Using PET-OMat-S in UPET, I calculate the density of 13 crystals of space group P2_1/m one by one until one comes to 6.8 g/cm³, within 0.3 g/cm³.

I list the known mean atomic mass for each candidate here.

```
candidate   mean atomic mass (u)
Co2SiGe                    54.65
GeSn2N4                    52.30
Sn2PbTe2Se                129.80
Sc3AlN4                    27.23
TiCo2MoSi2                 52.98
AgMo                      101.91
TiVO4                      27.13
Sc3GaN4                    32.58
HfSnO4                     60.20
Sc3InN4                    38.21
HfTiSi2                    70.63
CoNiPd2Pt2                120.10
Sc3BN4                     25.21
```

In earlier results for crystals of space group P2_1/m, the mean atomic mass and the density mostly rise together: a higher mean atomic mass usually means a higher density. I let this guide the search.

For Sc3AlN4, the first candidate, I get a density of 4.2 g/cm³. I need a higher value, so I go to a crystal with a higher mean atomic mass. For HfSnO4, with 60.20 u, I get 8.4 g/cm³. By a straight line through the two latest results, the target should lie at a mean atomic mass near 47.64 u. The remaining crystal closest to this is GeSn2N4 (52.30 u). Its result is 5.6 g/cm³. From a linear estimate through the last two results, I expect the target near a mean atomic mass of 55.69 u. The closest remaining candidate is Co2SiGe, at 54.65 u. It yields 7.3 g/cm³. Since the value is too high, I move to TiCo2MoSi2, whose mean atomic mass is lower at 52.98 u. The result is 6.9 g/cm³. That fits 6.8 g/cm³ within the tolerance, and the search ends after five runs.